Calculations with PBEsol in GPAW 26.7.0 were used to find the strain along [001] under uniaxial stress giving Al4SbAs2P (Pmm2) a volume per atom of 23.768 Å³, within 0.008 Å³. No runs were possible between or beyond the listed settings, which were -1, -0.5, 0, +0.5 and +1 %.

A first run at 0 % gave 23.725 Å³.

The result up to this point was too low, and stretching a crystal usually gives it more volume. The search therefore went on with +1 %, which gave 23.804 Å³.

From the last two runs, a linear estimate pointed to about +0.54 %. At +0.5 %, the nearest setting available, the result was 23.764 Å³.

That met the target of 23.768 Å³ within the tolerance, so the search stopped.